Finding a crystal with a chosen electron affinity among films that contain hafnium

Among 10 films that contain hafnium, we want the one that reaches an electron affinity of 4.322 eV, within 0.100 eV. We compute the electron affinity with PBEsol in SIESTA, one crystal after another. Before these calculations, we relax the crystal structures with a different method, PBE.

We know the band gap of every candidate from earlier calculations. The table shows them.

```
candidate       crystal structure    film  band gap (eV)
HfSnO4(001)                P2_1/c   8.1 Å          2.061
KLaHf2O6(100)                Imm2  11.7 Å          3.623
Y2HfO5(001)                  Cmcm  10.9 Å          3.534
HfGeO4(001)                I4_1/a   8.0 Å          3.391
HfSiO4(010)                  Cmmm   6.6 Å          1.950
HfTiS4(010)                    Pc  17.9 Å          0.439
HfO2(001)                    Pbca  15.3 Å          3.601
ZrHfO4(100)                  Pmmn   3.6 Å          3.634
Sr2HfSnO6(100)               I4/m   5.8 Å          2.888
SrHfO3(100)                I4/mcm  11.6 Å          3.893
```

Here the band gap helps us. For films that contain hafnium, earlier results show that a larger band gap mostly means a smaller electron affinity, so we pick candidates accordingly.

1. We start with SrHfO3(100), and its electron affinity comes out at 1.866 eV.
2. Since we're below the target, we try HfSnO4(001), with its smaller band gap of 2.061 eV. It gives 4.372 eV.

So this is the crystal we are looking for, and we stop after two runs.